At which strain along [001] under uniaxial stress does the mean nearest-neighbour distance of Mg4Zn3O7 (Cm) reach 2.0863 Å, within 0.0010 Å? To answer this, calculations with rigid-ion Morse in LAMMPS 22 Jul 2025 are run at several settings. For this question we are restricted to runs at -3, -1.5, 0, +1.5 and +3 %.

A first calculation at +3 % returns 2.1073 Å. The result up to this point is too high. It is known that stretching a crystal usually moves its atoms apart, so the setting has to be shifted accordingly, and with 0 % the calculation gives 2.0956 Å.

A straight line through the last two runs reaches the target at about -2.4 %. The nearest available setting is -3 %, and there the result is 2.0861 Å. This lies within the tolerance of the target, so the search ends here.